We calculate the effective hole mass of 12 crystals of four elements one by one with r2SCAN in VASP until one lands within 0.060 mₑ of 1.242 mₑ.

The table below lists the band gap of each candidate from earlier calculations.

```
candidate	band gap (eV)
Cs3SbAsI9 (P3m1)	1.629
Mg2AlGa3O8 (R-3m)	4.298
GeSnTeS (R3m)	0.554
Y2GaInO6 (P-6m2)	2.839
Li4AlGa3O8 (P1)	4.360
ScFeBi2O6 (R-3)	1.499
Ga6Sb4AsP (Cm)	0.418
Hf2TaIrO8 (Cmm2)	1.106
Pb4TeSe2S (I4/mmm)	0.482
Mg2TaSb3O12 (Cmm2)	2.624
AlGaIn2P4 (P-4m2)	1.752
Ge4SnTe2Se3 (I4mm)	0.379
```

Among crystals of four elements, those with a larger band gap mostly have a larger effective hole mass, according to earlier results. We use this to choose the next candidate. We start with AlGaIn2P4, which gives 0.244 mₑ. Below target. Next comes Mg2AlGa3O8, with a larger band gap (4.298 eV), and the result is 1.425 mₑ. The result exceeds the target. We move to a smaller band gap and take Y2GaInO6 (2.839 eV), which yields 1.240 mₑ. That value meets the target, which identifies this crystal and ends the search.